This section identifies which of 13 chlorine-doped crystals has a change in volume per atom of 0.7 %, within 0.1 %. We calculated candidates one by one with MACE-MPA-0 in MACE. The candidates and their distance to the site's neighbours, taken from earlier calculations, are given below.

| candidate | crystal structure | defect | mean distance to neighbours (Å) |
|---|---|---|---|
| AlGaO3 | Cm | Cl-doped, cell of 30 atoms | 2.22 |
| TiRu3O8 | Cmmm | Cl-doped, cell of 24 atoms | 2.25 |
| Cd3Hg3Te4S2 | Pm | Cl-doped, cell of 24 atoms | 2.99 |
| Cu7AgO4 | P2/m | Cl-doped, cell of 24 atoms | 2.50 |
| YB2 | P6/mmm | Cl-doped, −1% biaxial strain in the (0001) plane, cell of 24 atoms | 2.32 |
| TaVC | P3m1 | Cl-doped, cell of 27 atoms | 2.35 |
| MgHgTe2 | I-42d | Cl-doped, cell of 40 atoms | 3.16 |
| PbS | I4/mmm | Cl-doped, −0.5% biaxial strain in the (001) plane, cell of 32 atoms | 3.11 |
| Cd3SeS2 | P3m1 | Cl-doped, cell of 24 atoms | 2.83 |
| La2O3 | C2/m | Cl-doped, −2.4% biaxial strain in the (10-10) plane, cell of 40 atoms | 2.79 |
| ReW2O9 | Cmmm | Cl-doped, cell of 24 atoms | 2.50 |
| Ge | P6_3/mmc | Cl-doped, cell of 72 atoms | 2.77 |
| ZrHf2TiN4 | Pmmm | Cl-doped, cell of 32 atoms | 2.44 |

For chlorine-doped crystals, earlier results show that the change in volume per atom is mostly smaller where the distance to the site's neighbours is larger. The search made use of this. We began with Cl-doped TaVC, which gives 2.2 %. The result exceeds the target. Cl-doped Ge, with its larger distance to the site's neighbours of 2.77 Å, gives 0.7 %. This is the crystal that was sought.